Our target is a minimum direct gap of 3.387 eV for Na3CuI4 (R-3m), with a tolerance of 0.010 eV. The setting we vary is the pressure, and each run uses HSEsol in the unnamed code. Before these calculations, the structures had been relaxed with PBE. The workflow can run calculations only at 0, 0.5, 1, 1.5 and 2 GPa.

We start at 1 GPa and obtain 3.353 eV. This is below the target, and one run does not show which way to go, so a second run is made at 0.5 GPa. It gives 3.295 eV.

Drawing a straight line through the last two results, we expect the target near 1.29 GPa. We run the closest available setting, 1.5 GPa, and get 3.413 eV. Since 1 GPa and 1.5 GPa are neighbours and their results enclose 3.387 eV without either being within the tolerance, no available setting satisfies the criterion. The closest result, 3.413 eV, comes from 1.5 GPa. A straight line drawn between the two results meets the target at about 1.28 GPa.